### Biaxial strain in the (001) plane and the volume per atom of Ti2VWSi4 (Pmm2)

We search for the biaxial strain in the (001) plane that brings the volume per atom of Ti2VWSi4 (Pmm2) to 14.241 Å³ within 0.010 Å³, using PBE in VASP. The setup permits calculations at -2.25, -1.5, -0.75 and 0 % and at no other settings.

Starting at 0 %, the result is 14.477 Å³.
The current result is too high, and stretching a crystal usually gives it more volume. The search therefore tries −0.75 % next and obtains 14.388 Å³.
From the last two runs, a linear estimate gives about −1.99 %. The closest setting is −2.25 %, and it gives 14.247 Å³.
This is close enough to 14.241 Å³ to meet the tolerance, so no further runs follow.

The runs described above appear below in chronological order.

\begin{tabular}{lr}
\hline
strain (\%) & volume per atom (Å³) \\
\hline
0 & 14.477 \\
-0.75 & 14.388 \\
-2.25 & 14.247 \\
\hline
\end{tabular}